At which biaxial strain in the (010) plane does the band gap of Ti4Pb2O9F2 (C2/m) come to 4.165 eV, to within 0.004 eV? This question is addressed through GLLB-SC calculations carried out in GPAW. The structures used here were relaxed beforehand with r2SCAN. The runs are restricted to -2, -1, 0, +1 and +2 %, and no other settings are available.

The initial run was made at -1 % and produced 4.112 eV. The result lies below the target. Since one run alone does not indicate the direction of change, a further calculation was performed at 0 %. It gave 4.134 eV. On a straight-line estimate through the last two results, the target lies at about +1.4 %. The next run was therefore made at +1 %, the nearest possible setting, and gave 4.150 eV. A linear estimate from the last two results places the target at about +1.9 %. The run was made at +2 %, the closest setting available, and yielded 4.165 eV. The result is within the tolerance, so no further runs are required.

The following table records each of these runs in the sequence in which it was performed.

```
strain (%)  band gap (eV)
-1                  4.112
0                   4.134
1                   4.150
2                   4.165
```